## Finding the biaxial strain in its plane that gives Sb4Te5Se (single layer) the wanted film height

At which biaxial strain in its plane does Sb4Te5Se (single layer) have a film height of 7.33 Å? We accept a deviation of 0.01 Å. The calculations use PBE in VASP. The available settings are 0, +0.5, +1 and +2 %. No other values can be used.

At 0 %, the first run gives 7.41 Å.
Our first run took an end setting. The value came out too high. So we can only move in one direction. We try +1 % and get 7.33 Å.
This is within the tolerance, so the search ends.